The target is a static permittivity of 8.1, within 0.2, among 14 crystals with the wurtzite structure. Each candidate's static permittivity is calculated in turn with PBEsol in Quantum ESPRESSO. Previous calculations provide the band gap for all candidates, as follows:

| candidate | band gap (eV) |
|---|---|
| BeS | 3.441 |
| MgO | 3.383 |
| BN | 4.950 |
| MgS | 3.309 |
| AlP | 1.817 |
| GeC | 2.273 |
| MgSe | 2.530 |
| LiCl | 5.844 |
| SiC | 2.126 |
| BSb | 0.729 |
| LiI | 4.313 |
| BeO | 7.523 |
| GaN | 1.923 |
| MgTe | 2.392 |

Earlier results for crystals with the wurtzite structure point to a rule that holds for most of them: a larger band gap goes with a lower static permittivity. The candidates were picked on that basis. The first candidate is MgS, with a static permittivity of 6.8. Since the value is too low, the next choice is GeC, whose band gap is smaller at 2.273 eV. The result is 11.0. Too high. I moved to a larger band gap with MgSe (2.530 eV), which gives 7.3. The value is too low, so a smaller band gap is needed. MgTe, at 2.392 eV, gives 8.0. This is the crystal in question. The search is finished after four runs.